**Selecting, from sheets that contain phosphorus, a crystal of given electron affinity**

Among 11 sheets that contain phosphorus, one with an electron affinity of 4.46 eV within 0.04 eV is sought. Candidates are calculated one after the other with PBE using GPAW. The band gap of each candidate is known from earlier calculations and is listed in the following table.

| candidate | band gap (eV) |
|---|---|
| MnFeP2S6 | 0.795 |
| Si2GeP3 | 1.765 |
| Si3AsP2 | 1.724 |
| GeP | 1.610 |
| MnFeP2Se6 | 0.445 |
| CrPSe4 | 0.226 |
| SiGe5P6 | 1.560 |
| TaInP2Br2 | 0.434 |
| SiP | 1.897 |
| Al2PBr | 0.485 |
| SiGe5As3P3 | 1.518 |

Among sheets that contain phosphorus, a larger band gap has generally been found to accompany a smaller electron affinity in earlier results. The selection of candidates is guided accordingly.

The first candidate is SiGe5As3P3, with an electron affinity of 3.94 eV. To raise the result, a candidate with a smaller band gap is selected, namely MnFeP2S6 (0.795 eV). It yields 4.41 eV. Since the result falls short of the target, the next candidate is chosen with a smaller band gap. This is Al2PBr, with a band gap of 0.485 eV, and its calculation yields 4.46 eV. The result matches the target of 4.46 eV within the tolerance, so this crystal is identified as the one sought.